Finding the pressure that gives KScSn2O6 (Amm2) a chosen lattice parameter a

For KScSn2O6 (Amm2), we look for the pressure that brings the lattice parameter a to 7.855 Å, allowing a tolerance of 0.010 Å. Each run is an r2SCAN calculation in VASP. We are restricted here to a fixed set of settings, namely 0, 4, 8 and 16 GPa.

Our starting point is 8 GPa. There the result is 7.944 Å. The result is too high. Physics helps with the next choice here: pressure usually shortens the lattice parameters. Following this, we move to 16 GPa, which gives 7.856 Å. This is within the tolerance, so the search ends here.